Among 11 crystals of the CsCl type, a crystal with a maximum zone-centre phonon frequency without LO shift of 78 cm⁻¹, within 6 cm⁻¹, is sought. Each candidate is calculated in turn with r2SCAN using VASP. The table lists the bulk modulus of the candidates, as obtained in earlier calculations.

| candidate | bulk modulus (GPa) |
|---|---|
| LaHg | 55 |
| ScCu | 96 |
| LuIr | 164 |
| MgAu | 93 |
| CoSi | 219 |
| TiCo | 161 |
| GaNi | 175 |
| AlCo | 199 |
| ScAg | 89 |
| CdAg | 89 |
| ScAu | 117 |

The choice of candidates follows a trend seen in earlier results for crystals of the CsCl type, where a higher bulk modulus mostly goes with a higher maximum zone-centre phonon frequency without LO shift.

Candidate 1 is MgAu, and the result is 201 cm⁻¹. The result is too high. The next candidate, LaHg, has a lower bulk modulus (55 GPa) and gives 74 cm⁻¹. This matches the target within the tolerance, so this crystal is the one sought.